### The ionisation energy of films that contain antimony and the closest match to a target

Which of 12 films that contain antimony has an ionisation energy of 4.835 eV, within 0.020 eV? The ionisation energy is calculated with PBE in the unnamed plane-wave code, one candidate at a time. The mean nearest-neighbour distance of each candidate is known from earlier calculations and is listed below.

| candidate | crystal structure | film | mean nearest-neighbour distance (Å) |
|---|---|---|---|
| ZnCdSb4(110) | F222 | 4.6 Å | 2.775 |
| GaInSb2(11-20) | P3m1 | 9.1 Å | 2.722 |
| Ga4SbAs2P(010) | Cm | 8.2 Å | 2.446 |
| Sb4Te3Se3(110) | C2/m | 14.0 Å | 2.753 |
| KSbSe2(001) | P2/c | 12.5 Å | 2.756 |
| InSb(110) | zinc blende | 11.7 Å | 2.859 |
| Al4SbAsP2(11-20) | R3m | 4.1 Å | 2.368 |
| In2SbAs(100) | P-4m2 | 11.4 Å | 2.744 |
| Al4BiSbAs2(11-20) | R3m | 8.5 Å | 2.534 |
| GaIn4Sb5(100) | I-4m2 | 4.6 Å | 2.783 |
| Ga2SbAs(11-20) | P3m1 | 8.4 Å | 2.514 |
| Ga5Sb3As2(110) | – | 11 Å, As at the surface | 2.589 |

Among films that contain antimony, a larger mean nearest-neighbour distance has mostly gone with a lower ionisation energy in earlier results, and the search uses this as a guide.

The search starts with Al4SbAsP2(11-20), which gives 5.643 eV. This is too high, so the next candidate has a larger mean nearest-neighbour distance: In2SbAs(100), at 2.744 Å. It gives 4.581 eV. To raise the result, a crystal with a smaller mean nearest-neighbour distance is taken: Ga5Sb3As2(110) (2.589 Å). Its result is 4.618 eV. Too low, so the search moves to a smaller mean nearest-neighbour distance. The choice is Ga2SbAs(11-20), with 2.514 Å, which gives 4.925 eV. A linear estimate from the last two results points to a mean nearest-neighbour distance of about 2.536 Å. The closest remaining candidate is Al4BiSbAs2(11-20), at 2.534 Å, which gives 4.816 eV. Its result meets the target of 4.835 eV within the tolerance, and the search among the crystals ends.